To find the pressure at which the maximum zone-centre phonon frequency without LO shift of BaZrO3 (cubic perovskite) is 537.46 cm⁻¹, within 4.00 cm⁻¹, I ran a series of calculations with PBEsol in VASP. Bear in mind that the calculations can be set up at 0, 3, 6 and 12 GPa and at no other settings.

At 6 GPa, the first calculation came out at 545.79 cm⁻¹. This was above the target, but with only one run I could not tell which direction to take, so I tried 12 GPa next and got 587.70 cm⁻¹. That step went the wrong way, so I tried 3 GPa, on the other side, which gave 523.46 cm⁻¹. The search ended without a match. The target of 537.46 cm⁻¹ lies between the results for the neighbouring settings 3 GPa and 6 GPa, but neither comes within the tolerance. 6 GPa is the closer one, giving 545.79 cm⁻¹. Interpolating linearly between the two, the target would be reached at about 4.9 GPa.